The goal is a density of 5.939 g/cm³ for BaO (NiAs type), within 0.010 g/cm³. The setting varied is the biaxial strain in the (0001) plane. Calculations use PBE in Quantum ESPRESSO. Runs are possible only at the following settings: -1, -0.5, 0, +0.5 and +1 %.

The first run is at 0 %. It gives 6.015 g/cm³.
The current value is too high. It is known that stretching a crystal usually lowers its density. The search therefore moves to +0.5 %, which gives 5.966 g/cm³.
A straight line through the last two runs reaches the target at about +0.78 %. The nearest available setting is +1 %. The run at +1 % gives 5.918 g/cm³.
For +0.5 % and +1 %, the two results lie on opposite sides of 5.939 g/cm³. These settings are neighbours, so no setting in between can be tried. Neither result is within the tolerance. The closer one is 5.918 g/cm³, from +1 %. Linear interpolation gives an estimate of about +0.78 %.